Aim: find the biaxial strain in its plane at which GeSb2Te4 (single layer) has a band gap of 0.44 eV, within 0.01 eV. The runs use PBEsol in VASP. Worth bearing in mind that runs are limited to -0.75, 0, +0.75 and +1.5 %.

The first run, at 0 %, gives 0.37 eV. The value is below the target. With only one point the direction is unknown, so we try +1.5 %, which gives 0.22 eV.

Drawing a straight line through the last two points puts the target near -0.70 %. We run the nearest available setting, -0.75 %, and get 0.44 eV. This is within tolerance, so the answer is -0.75 %, giving 0.44 eV against a target of 0.44 eV. In all, three runs were needed.